Crystals that contain aluminium: looking for a suitable band gap

Among 13 crystals that contain aluminium, the aim was to find one whose band gap is 1.497 eV, give or take 0.090 eV. Each candidate was calculated in turn with PBE, using VASP. Earlier calculations already give us the formation energy for every candidate, listed here:

| candidate | formation energy (eV/atom) |
|---|---|
| Al2CdPd (Heusler) | −0.1512 |
| Al2Ga2BP5 (R3m) | −0.3399 |
| MnAl2Fe (P4/mmm) | −0.2813 |
| AlGa2In3P6 (P3m1) | −0.3198 |
| LaCeAl2Si2 (Imm2) | −0.6289 |
| Al2CuRh (Heusler) | −0.6252 |
| TaMnAlCo (F-43m) | −0.4034 |
| Ga3AlN4 (P3m1) | −0.6967 |
| AlB4Sb2As3 (Imm2) | 0.2020 |
| Y2Al2GaInN6 (P1) | −0.9938 |
| AlMo3 (Fm-3m) | 0.0015 |
| La2AlBiO6 (R-3) | −2.6988 |
| AlIn2SbAs2 (Imm2) | −0.2220 |

Among crystals that contain aluminium, a higher formation energy usually goes with a smaller band gap, at least in earlier results. That steered which candidates I picked. The first candidate was Ga3AlN4, with a band gap of 2.143 eV. That is too high, so the next candidate had a higher formation energy: AlIn2SbAs2, at −0.2220 eV/atom. It gave 0.000 eV. Drawing a straight line through the two latest results gives about −0.5536 eV/atom for the formation energy. Al2CuRh, at −0.6252 eV/atom, is the nearest of the remaining crystals, and its result was 0.000 eV. Since the result is below the target, I picked LaCeAl2Si2, whose formation energy is lower, at −0.6289 eV/atom. It came out at 0.000 eV. I've come to the end of the search without finding a match. Going by the results so far and the rule we've been searching by, the crystal we want should have a formation energy between −0.6967 eV/atom and −0.6289 eV/atom, but none of the candidates I haven't yet tried falls in that range. Over four runs in all, the nearest I got was Ga3AlN4, at 2.143 eV.